**Target formation energy: candidates among crystals that contain arsenic**

Among 11 crystals that contain arsenic, we look for a formation energy of 0.1628 eV/atom within 0.0200 eV/atom, calculating one candidate after another with SG4 in VASP. The following table gives the known mean atomic mass for all candidates.

| candidate | structure | mean atomic mass (u) |
|---|---|---|
| MgGeSbAs | P-4 | 73.4 |
| CdPbAsP | I2_12_12_1 | 106.4 |
| In2SbAs | R3m | 106.6 |
| Ga3In2As5 | Imm2 | 81.3 |
| Al6AsN5 | P31m | 25.6 |
| AlInAsP | R3m | 61.9 |
| AlGaAsP | R3m | 50.7 |
| MgGeAs2 | I-42d | 61.7 |
| SrZn2As2 | P-3m1 | 73.6 |
| Al4GaAs3N2 | I-4m2 | 43.0 |
| MgGa2SiAs4 | Ama2 | 61.4 |

Candidates are chosen using a trend seen in earlier results for crystals that contain arsenic. Those with a higher mean atomic mass mostly show a higher formation energy. The calculation for Al6AsN5, the first candidate, yields a formation energy of -1.0658 eV/atom. Too low. The next choice is CdPbAsP, whose mean atomic mass of 106.4 u is higher, and its result is 0.1507 eV/atom. With this, the crystal that was looked for is found.